Our goal is an effective hole mass of 1.763 mₑ, within 0.090 mₑ, among 14 crystals that contain tin. We run PBEsol in VASP on one candidate at a time. The table below lists the band gap of each candidate, taken from earlier calculations.

```
candidate,structure,band gap (eV)
TaIrSn,half-Heusler,0.946
SiGe2SnO8,P3m1,2.721
TiSn3O8,Immm,1.821
K2SnO3,Pnma,2.279
HfSnO3,I4/m,1.474
HfSn2Pb3O9,P4/mmm,1.992
TiSnO3,Amm2,1.181
SnSiO4,Pmn2_1,1.978
CsSnI2Cl,Pmmm,1.506
Ge3SnO7,C2,1.340
TaAlSn2O6,P4/mmm,1.061
Sr3Ti2SnO9,Cmmm,2.418
ZrHfSn2S8,C2/m,0.343
BaSnPCl,R3m,1.080
```

Within crystals that contain tin, earlier results link the two properties. Crystals with a larger band gap mostly have a larger effective hole mass, and we pick the next candidate with this in mind.

We start with TaIrSn, which gives 0.690 mₑ. To bring the result up, we choose TiSn3O8, whose band gap of 1.821 eV is larger. Its result is 1.547 mₑ. Fitting a straight line to the last two results gives a band gap of about 2.042 eV. The best match left is HfSn2Pb3O9 (1.992 eV), which comes out at 1.654 mₑ. Too low. We pick K2SnO3, whose band gap is larger at 2.279 eV, and obtain 3.370 mₑ. After four runs, the search ends without a match. Going by the results so far and the rule we used to choose candidates, the crystal we want should have a band gap between 1.992 eV and 2.279 eV, but none of the untried candidates falls in that range. The closest result was the one for HfSn2Pb3O9, at 1.654 mₑ.